**Finding a target effective hole mass among crystals of space group R3m**

We search among 13 crystals of space group R3m for one with an effective hole mass of 1.40 mₑ. A difference of 0.06 mₑ is allowed. Each candidate is calculated in turn with PBEsol in VASP 6.6.1.

The band gap of every candidate is known from earlier calculations. Here they are.

```
candidate   band gap (eV)
Si5Ge9                0.4
Mg3CdSe3S             2.0
Mg5Te4S               1.8
Al5As4P               1.3
Mg7Se3S4              2.6
Al5BiSb4              0.9
MgZnCd3Te5            0.8
CaHf2PbO6             3.6
AlCdSbSe              0.4
Li3NbTeS3             2.2
GaB4N5                2.1
BaCaTi2O6             2.2
Si3Ge2                0.3
```

The band gap helps us here. In earlier results for crystals of space group R3m, crystals with a larger band gap mostly also had a larger effective hole mass.

First we calculate Al5BiSb4. Its effective hole mass is 0.14 mₑ. The value is below the target. Next comes Mg7Se3S4, whose band gap is larger at 2.6 eV. The result is 0.75 mₑ. The result is too low. A crystal with a larger band gap should help. We choose CaHf2PbO6, at 3.6 eV, and get 1.57 mₑ. The search is over, and it found nothing. By the results and the search rule, the band gap of the wanted crystal should be between 2.6 eV and 3.6 eV. No untried candidate has a value there. The best result was that of CaHf2PbO6, which gave 1.57 mₑ.